# Which of the crystals that contain nitrogen meets a target minimum direct gap

Target: a minimum direct gap of 2.85 eV, within 0.20 eV. Candidates: 15 crystals that contain nitrogen. Method: HSE06 in the unnamed code, one calculation per candidate. For the record, PBEsol was used to relax the crystal structures before these values were calculated. For every candidate, the mean atomic mass is known in advance, as the table shows.

<table>
<tr><th>candidate</th><th>mean atomic mass (u)</th></tr>
<tr><td>Al2BN3 (P6_3mc)</td><td>18</td></tr>
<tr><td>ScAlAsN (P3m1)</td><td>40</td></tr>
<tr><td>YSc2N3 (I4/mmm)</td><td>37</td></tr>
<tr><td>Sc2AlGa2N5 (I-4m2)</td><td>33</td></tr>
<tr><td>Sc6AlN7 (C2/m)</td><td>28</td></tr>
<tr><td>Sc3GaN4 (C2/m)</td><td>33</td></tr>
<tr><td>BN (wurtzite)</td><td>12</td></tr>
<tr><td>ScAlN2 (C2/m)</td><td>25</td></tr>
<tr><td>NaH2N (I-4)</td><td>10</td></tr>
<tr><td>ScInN2 (P-3m1)</td><td>47</td></tr>
<tr><td>AlBN2 (Cm)</td><td>16</td></tr>
<tr><td>YSc2InN4 (I4/mmm)</td><td>44</td></tr>
<tr><td>Sc3In2N5 (C2/m)</td><td>43</td></tr>
<tr><td>Al4GaN5 (R3m)</td><td>25</td></tr>
<tr><td>Sc3Ga2N5 (Immm)</td><td>34</td></tr>
</table>

Among crystals that contain nitrogen, a higher mean atomic mass has mostly gone with a smaller minimum direct gap in earlier results. That is used here to pick candidates.

We start with BN. Its minimum direct gap comes out at 9.96 eV.

Too high, so the next pick has a higher mean atomic mass. That is ScInN2, at 47 u, and it comes out at 2.09 eV.

The last two results, taken on a straight line, suggest a mean atomic mass of roughly 44 u. Nearest to that among the rest is YSc2InN4 (44 u), giving 1.75 eV.

Here the rule of thumb fails: YSc2InN4 lands further from the target. Mean atomic mass is clearly only part of the picture. The search continues. Since the value falls short, we turn to YSc2N3, with a lower mean atomic mass of 37 u. The result is 1.27 eV.

The value for YSc2N3 drifted away from the target despite its mean atomic mass. So mean atomic mass is not all that matters, and the search carries on. Since the value falls short, we turn to Sc6AlN7, with a lower mean atomic mass of 28 u. The result is 1.78 eV.

That is too low, so a crystal with a lower mean atomic mass is next: ScAlN2, whose mean atomic mass is 25 u. It gives 2.88 eV.

That matches 2.85 eV closely enough, so this crystal is the one.